## The density of crystals that contain cadmium and the search for a target value

Which of 14 crystals that contain cadmium has a density of 4.57 g/cm³, within 0.06 g/cm³? To answer this, the density was calculated one candidate at a time using PET-OMat-S in UPET.

The following table gives the mean atomic mass of each candidate, which was known before the search.

| candidate | mean atomic mass (u) |
|---|---|
| MgCd2SeS2 (Imm2) | 65.37 |
| Mg2CdCuO4 (Pm) | 36.07 |
| Ca2CdPd (Amm2) | 74.75 |
| Be3CdO4 (I-42m) | 25.43 |
| HgCdTe2 (R3m) | 142.05 |
| MnCdTe2 (Pmn2_1) | 105.64 |
| ZnCd5Se4S2 (P3m1) | 83.95 |
| Cd3HgTe2S2 (P3m1) | 107.14 |
| Y2MgCdNi (Cmmm) | 74.64 |
| Cd3TeSeS (Imm2) | 95.98 |
| ZnCd5Se5S (Pm) | 87.86 |
| MgCdSi2P4 (I-4) | 39.60 |
| RbCd4As3 (R-3m) | 94.98 |
| Mg3CdTe3Se (P4/mmm) | 80.89 |

The choice of candidates was guided by earlier results for crystals that contain cadmium, which show that those with a higher mean atomic mass mostly have a higher density as well.

The search begins with ZnCd5Se5S, for which the calculation gives 5.19 g/cm³. The result is too high, which points to a lower mean atomic mass. The next candidate is therefore MgCd2SeS2, with a mean atomic mass of 65.37 u, and it gives 4.13 g/cm³. Drawing a straight line through the last two results, the target would be reached at a mean atomic mass of about 74.71 u, so the nearest remaining candidate, Ca2CdPd (74.75 u), was calculated next and gives 4.59 g/cm³. This value is sufficiently close to the target, so this crystal is the one the search was aiming for.